### Searching crystals that contain tantalum for a target formation energy

This record asks which of 8 crystals that contain tantalum has a formation energy of −0.53 eV/atom, to within 0.10 eV/atom. The formation energy is calculated for one candidate at a time with LDA in SIESTA.

For each candidate, the mean nearest-neighbour distance is already known from earlier calculations and is given here.

| candidate | structure | mean nearest-neighbour distance (Å) |
|---|---|---|
| TaTe4 | P4/mcc | 2.8619 |
| TaCoIrRu | Pmmm | 2.6468 |
| LiTa2AgO6 | R3 | 1.9833 |
| TaNb3O10 | Cm | 1.9155 |
| Ta4Ge3Sn2C3 | P3m1 | 2.2741 |
| TaAsI | P3m1 | 2.6475 |
| Ta3NbP4 | C2 | 2.4967 |
| Ti7TaC4 | R3m | 2.0784 |

Earlier results for crystals that contain tantalum show that those with a larger mean nearest-neighbour distance mostly have a higher formation energy, and this guided the choice of candidates.

LiTa2AgO6 is calculated first and gives −2.74 eV/atom. Too low. Moving to a larger mean nearest-neighbour distance, the search takes TaCoIrRu, at 2.6468 Å, which returns −0.42 eV/atom. The value is above the target, so Ta3NbP4 is chosen for its smaller mean nearest-neighbour distance of 2.4967 Å. Its result is −1.07 eV/atom. The search was closed at this point. Its rule, together with the values found so far, narrows the mean nearest-neighbour distance of the crystal sought to between 2.4967 Å and 2.6468 Å. None of the candidates still untried lies within that range, and the closest result remains TaCoIrRu's, at −0.42 eV/atom.